### A search among crystals that contain gallium for a given elastic constant C11

Among 11 crystals that contain gallium, a crystal is sought whose elastic constant C11 lies within 5 GPa of 120 GPa. The elastic constant C11 is obtained candidate by candidate from SevenNet-0 calculations in SevenNet. The table below records the mean nearest-neighbour distance of the candidates, taken from earlier calculations.

```
candidate	structure	mean nearest-neighbour distance (Å)
Mn6GaPbC2	P4/mmm	2.1084
MgGa2Te4	I-4	2.6963
EuAlGa3	I4mm	2.7134
GaIn4AsP4	R3m	2.5254
LuGa2Ni2C	I4/mmm	2.1898
Ga6BiPO14	R3m	1.8260
GaP	zinc blende	2.3848
Cs2Ga2SO3	R-3m	2.3175
GaFeSb2O6	R3	1.9681
HfZn3Ga3	R-3m	2.8032
MgScGaC2	P-4m2	2.2909
```

Earlier results for crystals that contain gallium show that those with a larger mean nearest-neighbour distance mostly have a lower elastic constant C11, and this guides the choice of candidates.

The search started from Mn6GaPbC2, for which the calculated elastic constant C11 is 179 GPa.

The last result is too high, so a crystal with a larger mean nearest-neighbour distance was taken next: GaIn4AsP4, with a mean nearest-neighbour distance of 2.5254 Å. It gave 90 GPa.

Joining the last two results by a straight line gives a mean nearest-neighbour distance of about 2.3848 Å for the target. Among those left, GaP (2.3848 Å) is nearest, and its result was 100 GPa.

The last two results, taken on a straight line, point to a mean nearest-neighbour distance of approximately 2.1036 Å. This is best matched among the remaining crystals by LuGa2Ni2C, with 2.1898 Å. The result was 171 GPa.

From a linear estimate through the last two points, a mean nearest-neighbour distance of about 2.3299 Å is expected to meet the target. Cs2Ga2SO3, with 2.3175 Å, lies closest, and it gave 120 GPa.

Cs2Ga2SO3 meets the target with 120 GPa, after five runs.